Target: a density of 2.229 g/cm³ for Si (diamond), within 0.008 g/cm³, reached by adjusting the biaxial strain in the (111) plane. Each run is a PBE calculation in Quantum ESPRESSO. Calculations are possible at 0, +1.5, +3 and +4.5 % and at no other setting.

A first run at 0 % gives 2.281 g/cm³. The value so far is too high. Since stretching a crystal usually lowers its density, +3 % was run next. It gave 2.174 g/cm³. The last two runs, joined by a straight line, point to about +1.5 %. At +1.5 %, the nearest available, 2.227 g/cm³ is obtained. This is within the tolerance of the target, and the search ends.

For reference, the runs are tabulated below in the order in which they were made.

```json
[
  {"strain (%)": 0, "density (g/cm³)": 2.281},
  {"strain (%)": 3, "density (g/cm³)": 2.174},
  {"strain (%)": 1.5, "density (g/cm³)": 2.227}
]
```